A minimum direct gap of 3.6 eV, within 0.1 eV, is the target for a search among 10 crystals of space group Cm. The calculations use rSCAN in VASP 6.6.1, one candidate after another. Structural relaxation preceded these calculations and used r2SCAN. The table lists the known mean atomic mass of every candidate.

```
candidate      mean atomic mass (u)
GaGe2SbTe5                   108.30
HfTiO4                        48.39
InGe2SbTe5                   113.32
Sn4TeSe2S5                    76.72
Sc4HfSi2GeO14                 32.32
SiGe                          50.36
YSc4InN6                      38.97
HfIn4Si2GeO14                 45.03
Mg5Se2S3                      37.56
Cd6Se5S                       91.78
```

Among crystals of space group Cm, a higher mean atomic mass has mostly gone with a smaller minimum direct gap in earlier results, and the search uses this as a guide.

1. The calculation for HfIn4Si2GeO14 comes first and yields 3.1 eV.
2. The result is too low. A crystal with a lower mean atomic mass follows, Mg5Se2S3 at 37.56 u, and gives 3.5 eV.

The result lies within the tolerance, so this crystal is the one sought. The search took two runs.